Setting the volume per atom of AlP (zinc blende) by varying the biaxial strain in the (001) plane

The aim is a volume per atom of 20.80 Å³ for AlP (zinc blende), within 0.03 Å³. The biaxial strain in the (001) plane required is searched for with r2SCAN in VASP 6.6.1. Calculations are available for -1.6, -0.8, 0, +0.8 and +1.6 % only.

The first calculation, at +0.8 %, results in 20.65 Å³.
So far the value is too low. +1.6 % is tried next, since stretching a crystal usually gives it more volume. It gives 20.81 Å³.
This result lies within the tolerance, so no further runs are made.
Interpolation between the runs places exactly 20.80 Å³ at about +1.550 %.